At which thickness of a film with (110) faces does InAlN2 (I-42d) attain a mean nearest-neighbour distance of 1.8875 Å, to within 0.0020 Å? This was determined from LDA calculations performed with VASP. Calculations are available only at the following settings: 4.9, 6.6, 8.2 and 9.9 Å.

The search started at 8.2 Å with a result of 1.9019 Å. The result is too high. Because one run does not reveal the trend, a further calculation at 9.9 Å was carried out, giving 1.9078 Å.

The last step went in the wrong direction, so the next run was made on the other side, at 4.9 Å. It gives 1.8751 Å. Since the target falls between the values obtained at 4.9 Å and 8.2 Å, we chose 6.6 Å, which lies between them. This yields 1.8879 Å. The result is within the tolerance, so no further runs were required.